Identifying a crystal with a target band gap among crystals that contain silicon

The task was to identify which of 12 crystals that contain silicon has a band gap of 2.38 eV within 0.30 eV. The band gap was computed successively for individual candidates with HSE06 in the unnamed code.

Below, each candidate is listed together with its known mean atomic mass.

```
candidate    structure  mean atomic mass (u)
Si3Sn            P-4m2                  50.7
SiO2             I-42d                  20.0
SiO2          P4_12_12                  20.0
SiF4             I-43m                  20.8
HfSiO4        I4_1/amd                  45.1
SiO2          P4_32_12                  20.0
SiO2            P6_322                  20.0
SiC        zinc blende                  20.0
SiS2              R-3m                  30.7
Si3Ge            P-4m2                  39.2
SiO2            P3_221                  20.0
SiO2            P3_121                  20.0
```

The choice of candidates was guided by earlier results for crystals that contain silicon, in which a higher mean atomic mass mostly goes with a smaller band gap.

1. We began with Si3Ge, for which the band gap is 0.95 eV.
2. Since the result is too low, SiS2, whose mean atomic mass is lower at 30.7 u, was calculated next, giving 2.23 eV.

This agrees with the target of 2.38 eV within the tolerance, so this crystal is the one sought, identified after two runs.